Finding a given minimum direct gap among crystals of space group P-43m

I looked for a crystal among 8 crystals of space group P-43m with a minimum direct gap of 2.756 eV within 0.090 eV, calculating one candidate at a time with WC in FLEUR. The geometries come from a prior relaxation with r2SCAN.

The mean atomic mass of each candidate is already known and is listed below.

| candidate | mean atomic mass (u) |
|---|---|
| Zn3BeS4 | 41.7 |
| Sn3As4 | 93.7 |
| AlGa3P4 | 45.0 |
| Ga4SbP3 | 61.7 |
| Si3As4 | 54.8 |
| Mg3ZnSe4 | 56.8 |
| Mg3ZnO4 | 25.3 |
| AlGa3Sb4 | 90.4 |

For crystals of space group P-43m, earlier results show a smaller minimum direct gap mostly in those with a higher mean atomic mass. The search follows this. Mg3ZnSe4 comes first. The calculation gives 2.036 eV. That is too low, so the next candidate has a lower mean atomic mass: Zn3BeS4, at 41.7 u. It gives 2.652 eV. Too low. I moved to a lower mean atomic mass with Mg3ZnO4 (25.3 u), which gives 2.698 eV. That meets the target of 2.756 eV, and the search stops after three runs.